# Search for a specified minimum direct gap among crystals that contain silicon

This memo describes a search among 8 crystals that contain silicon for one with a minimum direct gap of 5.962 eV, within 0.100 eV. Candidates are calculated one by one with revPBE in Quantum ESPRESSO. The calculations were performed on structures that had been relaxed beforehand with r2SCAN.

The mean atomic masses of the candidates are known beforehand and are tabulated below.

```
candidate  structure  mean atomic mass (u)
Hf3Si3N8        P31c                    52
Si3Ge3N8        P31c                    30
SiO2        P4_12_12                    20
SnSiO4         F-43m                    35
SiGeO4         F-43m                    27
SnSiO4        P2_1/c                    35
TiSiO4         F-43m                    23
ZrSiO4         F-43m                    31
```

For crystals that contain silicon, earlier results indicate that the minimum direct gap is mostly smaller where the mean atomic mass is higher. This trend is used to select the next candidate.

For Hf3Si3N8, the first candidate, the calculated minimum direct gap is 2.680 eV.

Since the result falls short of the target, the next candidate should have a lower mean atomic mass. This is SiGeO4 (27 u), which gives 4.514 eV.

The result lies below the target, so SiO2 is taken next because of its lower mean atomic mass of 20 u. It gives 5.987 eV.

This crystal meets the target of 5.962 eV within the tolerance and is the one sought.